Search over strain along [010] under uniaxial stress for a target volume per atom in AlWO4 (Cmmm)

Calculations with r2SCAN in the unnamed code were run to find the strain along [010] under uniaxial stress that brings the volume per atom of AlWO4 (Cmmm) to 9.99 Å³, within 0.01 Å³. Runs are restricted to -1.5, -0.75, 0, +0.75 and +1.5 %, and no intermediate settings can be computed.

The search begins at 0 %, which gives 9.90 Å³. It is known that stretching a crystal usually gives it more volume. As the current value is too low, the next setting is +1.5 %, and it gives 9.99 Å³. With this, the search is complete after two runs.